This search uses LDA in SIESTA 5.4.2 to calculate the Fermi velocity of 16 crystals that contain tin, one at a time, until one comes to 2.27 ×10⁵ m/s within 0.40 ×10⁵ m/s. Structure relaxation was done separately, with PBE, ahead of the calculations reported here.

Already known for all candidates is the mean atomic mass, listed below.

\begin{tabular}{lr}
\hline
candidate & mean atomic mass (u) \\
\hline
Mn2CoSn (F-43m) & 71.9 \\
AuSn (NiAs type) & 157.8 \\
NiCuAgSn (F-43m) & 87.2 \\
CoAg2Sn (Heusler) & 98.3 \\
TiCo2Sn (Heusler) & 71.1 \\
NiAg2Sn (Heusler) & 98.3 \\
GaSn (NiAs type) & 94.2 \\
PtSn (NiAs type) & 156.9 \\
CoNiSn2 (Pmm2) & 88.8 \\
IrSn (NiAs type) & 155.5 \\
SnPb (I-4m2) & 163.0 \\
GaSn (I-4m2) & 94.2 \\
CuSn (NiAs type) & 91.1 \\
InSn (P4/mmm) & 116.8 \\
SiGeSn2 (P3m1) & 84.5 \\
Ag2AuSn (Heusler) & 132.9 \\
\hline
\end{tabular}

Among crystals that contain tin, a higher mean atomic mass has mostly gone with a higher Fermi velocity in earlier results. That is used here to pick candidates.

First up is CoNiSn2, which gives 2.89 ×10⁵ m/s.

Too high, so the next pick has a lower mean atomic mass. That is SiGeSn2, at 84.5 u, and it comes out at 4.24 ×10⁵ m/s.

Against the rule of thumb, SiGeSn2 took the result further from the target. Clearly mean atomic mass is not the whole story, and we continue. Since the value is above the target, a candidate with a lower mean atomic mass is chosen: TiCo2Sn, at 71.1 u. Its result is 2.01 ×10⁵ m/s.

That is a match, which ends the search after three runs.